**Strain along [001] under uniaxial stress required for a given mean nearest-neighbour distance of CdF2 (fluorite)**

At which strain along [001] under uniaxial stress does the mean nearest-neighbour distance of CdF2 (fluorite) equal 2.3214 Å, within 0.0005 Å? PBEsol calculations in GPAW are used to answer this. Runs are available at -3, -2, -1 and 0 % and at no intermediate or further settings.

The run at -3 % is the first and gives 2.3187 Å. The result so far is too low. Since stretching a crystal usually moves its atoms apart, the next run used -2 %, which gave 2.3216 Å. Since this is close enough to 2.3214 Å, the search is complete.